### Longitudinal speed of sound across crystals that contain ruthenium

Goal: find, among 12 crystals that contain ruthenium, a crystal whose longitudinal speed of sound is 5.860 km/s within 0.060 km/s. Calculations use SevenNet-l3i5 in SevenNet 0.13.0, one candidate at a time.

Volumes per atom for each candidate, from earlier calculations:

```
candidate             volume per atom (Å³)
Fe2NiRu (P2/m)                        12.0
AlCuIrRu (P4mm)                       13.5
TaAgRu2 (Heusler)                     15.9
Sr2TaRuO6 (P4/mmm)                    13.1
NiRu3Si3Ge (Pm)                       13.7
Mn8Ru4SiGe3 (P-43m)                   12.7
Al4NiRu (R-3m)                        16.0
HfTiRu2N2 (Pm)                        12.3
PdPt2RuSi4 (Pm)                       15.0
Al4Co2RhRu (I4/mmm)                   12.6
TaNb2Ru2W (P4mm)                      16.5
Al4Co2NiCuRu4 (C2/m)                  12.7
```

For crystals that contain ruthenium, past results show a larger volume per atom usually together with a lower longitudinal speed of sound. Candidates are picked accordingly.

Starting with HfTiRu2N2, the result is 5.575 km/s.

With the value too low, Fe2NiRu comes next for its smaller volume per atom of 12.0 Å³, and it gives 5.886 km/s.

That matches the target within tolerance, and the search ends with this crystal.